Which of 14 crystals of space group R-3m has an elastic constant C11 of 78.11 GPa, within 4.00 GPa? The elastic constant C11 is calculated for one candidate at a time, with PBE+D3(BJ) in CP2K.

The volume per atom of each candidate is known from earlier calculations and is listed below.

```
candidate,volume per atom (Å³)
Sb2S3,23.6
MgTl2As2,26.7
ZnPb3S4,23.3
MgAl2As2,21.3
RbBiO2,19.0
BaHgO2,24.7
AgAsS2,18.5
LiAsO2,10.6
LiSbO2,12.7
Sb2Se3,26.5
CsBiO2,20.5
Bi2Te3,34.0
RbKSn2O3,22.7
Sb2Te3,32.0
```

Earlier results for crystals of space group R-3m show that those with a larger volume per atom mostly have a lower elastic constant C11. This guides the choice of candidates.

Calculating MgAl2As2 first gives an elastic constant C11 of 125.22 GPa.

To bring the value down, the search moves to a larger volume per atom. With 26.7 Å³, MgTl2As2 is chosen, and it gives 60.39 GPa.

A linear estimate based on the last two results points to a volume per atom of about 25.2 Å³, and BaHgO2, the nearest remaining candidate at 24.7 Å³, yields 60.36 GPa.

The result for BaHgO2 moved away from the target, against the rule of thumb, so the volume per atom does not account for everything. The search goes on. To bring the value up, the search moves to a smaller volume per atom. With 22.7 Å³, RbKSn2O3 is chosen, and it gives 80.42 GPa.

This meets the target: RbKSn2O3 gives 80.42 GPa.